Screening crystals of three elements for a target bulk modulus

This search covers 11 crystals of three elements. The aim is a bulk modulus of 155 GPa, with a tolerance of 4 GPa, and the bulk modulus is computed with PET-OMat-S in UPET for one candidate at a time. The table below lists the volume per atom of each candidate, taken from earlier calculations.

```
candidate	structure	volume per atom (Å³)
Au2GeSe3	Imm2	26.175
PbTiO3	cubic perovskite	12.522
ScInN2	Amm2	12.308
Ti3Al2Cu	P2/m	15.523
Mn2Fe2Co	I4mm	11.262
Ga2CuPt	P4/mmm	14.750
FeNiGe2	Pmn2_1	13.422
Cu3BiP	Pmm2	18.452
Al4Pt3Ir	Pm	15.485
Fe6As2P	P-6	12.047
Co3Ru2Si10	R-3m	13.796
```

Earlier results for crystals of three elements show that those with a larger volume per atom mostly have a lower bulk modulus. We use this to guide the choice of candidates. Our first calculation was for Ga2CuPt. Its bulk modulus is 122 GPa. The target lies higher, so we went to a crystal with a smaller volume per atom: Mn2Fe2Co, at 11.262 Å³, which gives 155 GPa. With this value inside the tolerance, the search is complete and this crystal is the answer.